What share of Zn replaced by Cd brings the lattice parameter a of Mg2Zn4Se5S (P3m1) to 4.066 Å? We accept anything within 0.010 Å and find it with PBE calculations in VASP. The settings we can run are 0, 25, 50, 75 and 100 %, and those are the only ones available to us.

At 100 %, our first calculation comes out at 4.311 Å. Starting at the edge of the available settings gave a value above what we want. Nothing lies past that edge, so the search can only continue inward, with 75 %. That run gives 4.245 Å. A straight line through the last two runs reaches the target at about 7 %. The nearest setting we can use is 0 %, and it gives 4.072 Å. This result is close enough to the target of 4.066 Å, which ends the search.